Here I determine, with RPBE calculations in GPAW, the pressure at which NiSi2 (fluorite) has a density of 4.75 g/cm³ within 0.01 g/cm³. I can give results for 0, 1.5, 3 and 4.5 GPa only, since these are the settings at which runs are possible.

I start at 0 GPa, which gives 4.62 g/cm³. So far the result is too low, and pressure raises the density. I therefore tried 1.5 GPa next and got 4.67 g/cm³.

A linear estimate from the last two runs puts the target near 3.9 GPa, so I run at 4.5 GPa, the closest available setting. It gives 4.77 g/cm³. I next take 3 GPa, between 1.5 GPa and 4.5 GPa, since the target lies between their results. This gives 4.72 g/cm³. Between 3 GPa and 4.5 GPa there is no further setting to try, and the target of 4.75 g/cm³ lies between their results. Neither result is within the tolerance, so I report the closer one, 4.5 GPa, with 4.77 g/cm³. Linear interpolation suggests the target would be reached at about 3.9 GPa.